# Searching among crystals that contain hydrogen for a set value of minimum direct gap

We look for a crystal among 10 crystals that contain hydrogen whose minimum direct gap is 4.541 eV, to within 0.300 eV. Each candidate is calculated in turn, using GLLB-SC in GPAW. The crystal structures were relaxed beforehand with PBE. Each candidate's mean atomic mass is already known. The table below shows these values.

```
candidate          mean atomic mass (u)
Ca2HN (P-3m1)                        24
Hf2H4SeS (P4/mmm)                    59
BaTiH2S2 (Pmm2)                      42
AlHO2 (Pmn2_1)                       15
BaTiH2Se2 (Pmm2)                     58
AlTlH4 (I4/mcm)                      39
MgH2 (rutile)                         9
LiCuHBr (R3m)                        38
NaHO (Cmcm)                          13
BaCaH4 (Pmn2_1)                      30
```

Among crystals that contain hydrogen, a higher mean atomic mass mostly goes with a smaller minimum direct gap. The search uses this rule to choose the next candidate. The first candidate is BaCaH4. Its minimum direct gap comes out as 5.765 eV. The target is lower than this result. A candidate with a higher mean atomic mass is therefore chosen. LiCuHBr, at 38 u, gives 4.573 eV. This is the crystal that was looked for. No further candidates need to be checked.